### Tuning the volume per atom of SiSnSbN (P3m1) by changing the pressure

Using LDA in CP2K, we will search for the pressure at which the volume per atom of SiSnSbN (P3m1) comes to 20.7 Å³, allowing a deviation of 0.2 Å³. For this question, the allowed settings are 0, 2, 4 and 6 GPa. A run at any other setting is not possible.

Our first try is at 0 GPa, and it gives 24.1 Å³.
So far the value is too high. Since pressure lowers the volume per atom, the next setting should lie on the side this points to, so we try 4 GPa. It gives 21.6 Å³.
Next, we draw a straight line through the last two points. It meets the target near 5.4 GPa, so we run at 6 GPa, the closest setting, and get 20.8 Å³.
Here the result matches the target of 20.7 Å³ within the tolerance, and the search ends.